Tuning the mean nearest-neighbour distance of Cr2MoCN2 (Amm2) by pressure

This search determines the pressure that gives Cr2MoCN2 (Amm2) a mean nearest-neighbour distance of 2.0439 Å within 0.0005 Å. Each run is a PBEsol calculation in VASP 6.6.1. Only the following settings can be computed: 0, 2, 4 and 6 GPa.

Starting at 0 GPa, the result is 2.0474 Å. So far the result is too high. It is known that pressure usually brings the atoms closer together. This points to 4 GPa as the next setting, and it gives 2.0401 Å.

The linear estimate from the last two runs is about 1.9 GPa. The closest setting that can be run is 2 GPa, and it gives 2.0437 Å. The value falls inside the tolerance, which ends the search.